The task: find, among 9 crystals that contain lithium, a crystal whose minimum direct gap is 1.47 eV, within 0.10 eV. Each candidate gets its own PBE+D3(BJ) calculation in the unnamed code.

The table lists the mean atomic mass of each candidate, which we already know.

```
candidate,structure,mean atomic mass (u)
LiH3Se3C,Pna2_1,32.36
LiInBr4,P3m1,73.56
KLiH2O2,C2,13.34
LiHO,R3m,7.98
Li3AgAuCl5,Imm2,50.29
Li3AgAuH5,Imm2,33.07
NaLiNb2Br12,Pc,73.41
LiHO,P4/nmm,7.98
LiAsBr4,C2/m,66.91
```

The choice follows a trend seen in earlier results for crystals that contain lithium. Those with a higher mean atomic mass mostly have a smaller minimum direct gap.

We start with LiAsBr4, whose minimum direct gap comes out at 2.19 eV. The value is too high. Next comes LiInBr4, whose mean atomic mass of 73.56 u is higher, and it gives 0.31 eV. The last two results, on a straight line, place the target at a mean atomic mass near 69.46 u. NaLiNb2Br12 lies closest with 73.41 u and gives 1.46 eV. So this is the crystal we want. The search takes three runs in total.